### Search over biaxial strain in the (10-10) plane for a set density in CdHgS2 (R3m)

Calculations with r2SCAN, run in the unnamed plane-wave code, are used to find the biaxial strain in the (10-10) plane at which CdHgS2 (R3m) has a density of 6.13 g/cm³ to within 0.01 g/cm³. The choice of setting is confined to -0.75, 0, +0.75 and +1.5 %.

A first run at 0 % yields 6.09 g/cm³.

So far the value is too low. It is known that stretching a crystal usually lowers its density. Accordingly, -0.75 % is tried next and gives 6.13 g/cm³. That is close enough to 6.13 g/cm³, and the search finishes here.